Calculations with PBE in VASP are run on 14 crystals of space group Imm2 in turn. The aim is a formation energy of -0.361 eV/atom. The tolerance is 0.050 eV/atom. Earlier calculations give the mean nearest-neighbour distance for every candidate. They are listed below.

| candidate | mean nearest-neighbour distance (Å) |
|---|---|
| ScTa2FeO8 | 1.99 |
| Ta2NbCo12Mo | 2.48 |
| Fe3CoB4 | 1.96 |
| Al2B3PN4 | 1.76 |
| Ti2WMoCN | 2.05 |
| AlIn4Sb5 | 2.80 |
| Zn3Ge3As4F4 | 2.17 |
| SiPb2 | 2.78 |
| In7Sb3As3P | 2.72 |
| Sc2AlIn2N5 | 2.21 |
| Ga3In2P5 | 2.42 |
| BiSbTe2Se | 3.07 |
| Si3Ge3Pb2C2 | 2.24 |
| Co3Tc | 2.49 |

The choice of candidates is guided by earlier results for crystals of space group Imm2. In these, the formation energy is mostly higher when the mean nearest-neighbour distance is larger.

The search starts with BiSbTe2Se. The result is -0.035 eV/atom.

Since the value is too high, the next crystal needs a smaller mean nearest-neighbour distance. SiPb2 has a mean nearest-neighbour distance of 2.78 Å. Its calculated value is 0.398 eV/atom.

The result for SiPb2 does not follow the rule of thumb. It lies further from the target. Other factors besides the mean nearest-neighbour distance matter. Since the value is too high, the next crystal needs a smaller mean nearest-neighbour distance. Ta2NbCo12Mo has a mean nearest-neighbour distance of 2.48 Å. Its calculated value is -0.180 eV/atom.

A straight line through the last two results puts the target at a mean nearest-neighbour distance of about 2.39 Å. Among the remaining candidates, Ga3In2P5 comes nearest, at 2.42 Å. It gives -0.327 eV/atom.

This is the crystal the search was looking for. It was found after four runs.